The question here is which of 12 crystals of space group P4mm has a formation energy of -1.2203 eV/atom, within 0.1000 eV/atom. The formation energy is calculated with PBEsol in VASP 6.6.1, one candidate at a time.

Earlier calculations provide the mean nearest-neighbour distance of each candidate, and we list these values here.

| candidate | mean nearest-neighbour distance (Å) |
|---|---|
| CoPtRhRu | 2.5784 |
| CoNi4Pd2Pt | 2.4930 |
| TiVMnNi | 2.4859 |
| Mn2Fe2CoNi | 2.3857 |
| Li2Cu2TeSe | 2.5993 |
| BaSrTi2O6 | 2.0859 |
| EuIn2SiGe | 2.8242 |
| KBiO2 | 2.3183 |
| Co3Ag3Sb2 | 2.6293 |
| BaYFeCuO5 | 2.0587 |
| CaHfO3 | 2.0868 |
| MnCoNiPd | 2.5020 |

Earlier results for crystals of space group P4mm show that those with a larger mean nearest-neighbour distance mostly have a higher formation energy. This guides the choice of the next candidate.

The search opens with BaSrTi2O6, whose formation energy is -3.2466 eV/atom. This is too low, so we turn to a crystal with a larger mean nearest-neighbour distance: TiVMnNi, with 2.4859 Å. It gives -0.2751 eV/atom. A straight line through the last two results puts the target at a mean nearest-neighbour distance of about 2.3587 Å. Of the remaining candidates, Mn2Fe2CoNi comes nearest with 2.3857 Å, and it gives 0.1155 eV/atom. Contrary to the rule of thumb, Mn2Fe2CoNi takes us further from the target. The mean nearest-neighbour distance alone does not decide the outcome. Since the result is too high, we move to CaHfO3, whose mean nearest-neighbour distance of 2.0868 Å is smaller. Its result is -3.3952 eV/atom. The last two results, taken along a straight line, point to a mean nearest-neighbour distance of about 2.2720 Å. Among those left, KBiO2 with 2.3183 Å is nearest, and it gives -1.2329 eV/atom. This is the crystal we wanted, and the search ended after five runs.